## Search among crystals that contain yttrium for a wanted minimum direct gap

Aim: among 11 crystals that contain yttrium, find one with a minimum direct gap of 4.30 eV, within 0.10 eV. Candidates are calculated one by one with r2SCAN in GPAW. Candidates and their formation energy from prior calculations:

\begin{tabular}{lrr}
\hline
candidate & structure & formation energy (eV/atom) \\
\hline
YTaPb2O6 & Pmm2 & -2.52 \\
La2YTaO7 & Cmmm & -3.58 \\
Y2AlIn3N6 & Cm & -0.74 \\
YOF & R-3m & -4.23 \\
YScTaNbO8 & P2 & -3.46 \\
YTi2CuO6 & Pmn2\_1 & -2.99 \\
Y3ScO6 & Cmc2\_1 & -3.83 \\
CsYHgSe3 & Cmcm & -1.47 \\
YScInN3 & Pm & -1.31 \\
LuYAl2O6 & Fm-3m & -3.43 \\
YSc4N5 & I4/m & -2.11 \\
\hline
\end{tabular}

The choice of candidate relies on earlier results for crystals that contain yttrium, in which a higher formation energy mostly came with a smaller minimum direct gap.

The first candidate, YSc4N5, gives 1.03 eV.

Being below the target, this result points to a crystal with a lower formation energy. YOF, whose formation energy is -4.23 eV/atom, gives 5.52 eV.

A linear estimate through the last two points gives a formation energy of about -3.65 eV/atom. Candidate La2YTaO7 (-3.58 eV/atom) is nearest and gives 3.87 eV.

The last two results, joined by a straight line, place the target near a formation energy of -3.75 eV/atom. Of the remaining candidates, Y3ScO6 (-3.83 eV/atom) is closest. Result 4.28 eV.

The target was 4.30 eV, and this crystal meets it. Search stopped after four runs.